### Maximum zone-centre phonon frequency without LO shift of LiGaO2 (P4/mmm) as a function of strain along [100] under uniaxial stress

Calculations with PET-OMat-S in UPET were used to determine the strain along [100] under uniaxial stress at which the maximum zone-centre phonon frequency without LO shift of LiGaO2 (P4/mmm) reaches 673.92 cm⁻¹, within 0.80 cm⁻¹. No settings other than -3.6, -2.4, -1.2 and 0 % were considered in the calculations.

A first run is made at 0 %. It gives 658.13 cm⁻¹. The extreme setting used first gave too low a value. Consequently, only the settings on one side were left to be tried, and the run with −1.2 % followed, yielding 659.51 cm⁻¹.

The last step went the right way but not far enough, so −2.4 %, further on, is taken next. It gives 668.17 cm⁻¹. A linear estimate through the last two results gives about −3.2 %. The closest available setting, −3.6 %, is used next and yields 674.21 cm⁻¹. This value lies within the tolerance, so the search was concluded after four runs.

The runs are summarized in the following table in the order in which they were made.

```
strain (%)	max. phonon at Γ, no LO shift (cm⁻¹)
0	658.13
-1.2	659.51
-2.4	668.17
-3.6	674.21
```